## Worked exercise: searching crystals that contain aluminium for a given band gap

The task is to find, among 10 crystals that contain aluminium, one whose band gap is 3.67 eV to within 0.10 eV. Each candidate is calculated in turn with PBEsol in the unnamed code. The table below lists the mean nearest-neighbour distance for each candidate, taken from earlier calculations.

```
candidate    structure  mean nearest-neighbour distance (Å)
Al3CuAs2Se2      P-4m2                                 2.42
Al4Sb3P          P-43m                                 2.52
Sc7AlN8           Fmm2                                 2.06
Al3Ni2Rh         P-3m1                                 2.50
AlSbO3             R3m                                 1.90
AlP           wurtzite                                 2.37
AlGaInAs3         Imm2                                 2.49
Al2GaInBP5         R3m                                 2.27
Al3GaSe4         I-42m                                 2.57
Al4SiSnO10        Amm2                                 1.83
```

Among crystals that contain aluminium, a larger mean nearest-neighbour distance mostly goes with a smaller band gap, according to earlier results. This helps us choose the next candidate.

1. A calculation for Sc7AlN8 comes first and yields 0.51 eV.
2. Too low. We therefore choose Al4SiSnO10, whose mean nearest-neighbour distance is smaller (1.83 Å), and find 3.72 eV.

This crystal meets the requirement, and we stop here after two runs.